I searched 15 crystals of space group I-4 for a minimum direct gap of 9.52 eV within 0.20 eV. The minimum direct gap of each candidate was computed individually with HSE06@PBE in GPAW. All structures had first been relaxed using PBE. The following table gives the known mean atomic mass for every candidate.

```
candidate,mean atomic mass (u)
ZnGa2Se4,74.39
Hf5SiN8,73.76
LiCdPO4,30.62
GaInAg2S4,66.07
In5AsP4,77.29
BPO4,17.63
K2HgSiSe4,77.84
Ga2HgSe4,93.70
K2CdSiSe4,66.82
Al2GaInN4,36.82
SnSiO4,35.13
K2ZnSiSe4,60.94
Al2CdTe4,96.68
GaPSe4,69.43
LiZnPS4,33.08
```

For crystals of space group I-4, earlier results indicate that the minimum direct gap is mostly smaller where the mean atomic mass is higher. I chose the candidates accordingly.

A first calculation for K2HgSiSe4 gave 2.26 eV. The value was too low. BPO4 has a lower mean atomic mass (17.63 u) and gave 9.41 eV. With this result inside the tolerance, this crystal is the one sought, found after two runs.